The question is which of 11 crystals that contain tin has a mean nearest-neighbour distance of 2.032 Å, to within 0.040 Å. To answer it, we calculate the mean nearest-neighbour distance candidate by candidate, using LAK in VASP.

The table below lists the mean atomic mass of each candidate, which we already know.

```
candidate   structure  mean atomic mass (u)
Si2GeSnO8        Immm                 31.29
Ca3SnO          Pm-3m                 50.99
Mg2TiSnO6        Pmm2                 31.12
Ge3Sn3Pb4        Imm2                140.28
CsSnP          P6_3mc                 94.20
HfSnO4        P-42_1m                 60.20
SnO2         fluorite                 50.24
HfSnSe4          Cmmm                102.18
KLaTiSnO6       F-43m                 44.06
BaTiSnPbO6         Pm                 60.71
CuSn             R-3m                 91.13
```

We can use a trend seen in earlier results for crystals that contain tin. Those with a higher mean atomic mass mostly have a larger mean nearest-neighbour distance, which tells us where to look.

1. We begin with Si2GeSnO8, and the result is 1.826 Å.
2. To bring the value up, we go to a crystal with a higher mean atomic mass: SnO2, at 50.24 u. This gives 2.210 Å.
3. A linear estimate based on the last two results points to a mean atomic mass of about 41.46 u. We pick KLaTiSnO6, whose mean atomic mass of 44.06 u is nearest among the remaining crystals, and get 2.144 Å.

This search ends without finding the crystal we wanted. According to the results so far and the rule we used to choose candidates, its mean atomic mass should lie between 31.29 u and 44.06 u. None of the untried candidates has a mean atomic mass in that range. Over all three runs, the closest result was the one for KLaTiSnO6, at 2.144 Å.